### Search among crystals of space group P3m1 for a given minimum direct gap

The question is which of 12 crystals of space group P3m1 reaches a minimum direct gap of 0.331 eV, with a tolerance of 0.080 eV. Candidates are calculated individually with WC in FLEUR. The calculations use geometries relaxed earlier with LDA.

The candidates and their known mean atomic mass are as follows.

\begin{tabular}{lr}
\hline
candidate & mean atomic mass (u) \\
\hline
Ga3AlN4 & 36.52 \\
SiGe & 50.36 \\
ScAlInN3 & 38.13 \\
Zn2TeSe & 84.33 \\
YScAlN3 & 33.81 \\
Cd2TeSe & 107.85 \\
Ga5InN6 & 45.62 \\
SiGe3 & 61.49 \\
In3AsP2 & 80.22 \\
AlGa5N6 & 38.30 \\
AlIn2Sb3 & 103.65 \\
CdPbTe2 & 143.70 \\
\hline
\end{tabular}

The candidates are crystals of space group P3m1. For such crystals of space group P3m1, earlier results link a higher mean atomic mass with a smaller minimum direct gap in most cases. The choice relies on this link. The search starts with In3AsP2, which gives 0.231 eV. To bring the value up, SiGe3 is calculated next, with a lower mean atomic mass of 61.49 u. It yields 0.263 eV. The value falls inside the tolerance. This is the crystal the search was for.